# Searching among films that contain barium for a crystal with a chosen ionisation energy

Calculations at the r2SCAN level in VASP 6.6.1 are used here to find, one by one, which of 11 films that contain barium has an ionisation energy of 6.77 eV, within 0.10 eV. Each candidate's band gap, taken from earlier calculations, appears in the following table.

| candidate | crystal structure | film | band gap (eV) |
|---|---|---|---|
| BaZn2P2(100) | I4/mmm | 4.0 Å | 1.6 |
| BaAgBi(11-20) | P6_3/mmc | 9.8 Å | 0.6 |
| BaRu2As2(101) | I4/mmm | 3.9 Å | 0.2 |
| BaZrO3(100) | I4/mcm | 9.0 Å | 4.1 |
| BaSe(110) | rock salt | 6.9 Å | 1.4 |
| BaCl2(111) | fluorite | 8.4 Å | 6.1 |
| BaTeO3(001) | P2_1/m | 6.8 Å | 4.1 |
| BaMgC2O6(11-20) | R-3m | 5.0 Å | 4.7 |
| BaSrF4(100) | P4/nmm | 4.2 Å | 6.6 |
| BaMoS4(001) | I4_1/a | 12.2 Å | 1.5 |
| BaTeS2(100) | P-42_1m | 7.2 Å | 1.8 |

Earlier results for films that contain barium show that those with a larger band gap mostly have a higher ionisation energy. This guides the choice among the candidates.

1. The search begins with BaMoS4(001), which gives 6.05 eV.
2. Since the result is too low, BaTeS2(100) is chosen next for its larger band gap of 1.8 eV, and it gives 5.69 eV.
3. That is further from the target than before, so the band gap of BaTeS2(100) did not predict it well. The search continues. Since the result is too low, BaZrO3(100) is chosen next for its larger band gap of 4.1 eV, and it gives 6.11 eV.
4. Too low. Next is BaMgC2O6(11-20), whose band gap of 4.7 eV is larger, with a result of 6.80 eV.

With this result the crystal that was looked for has been found.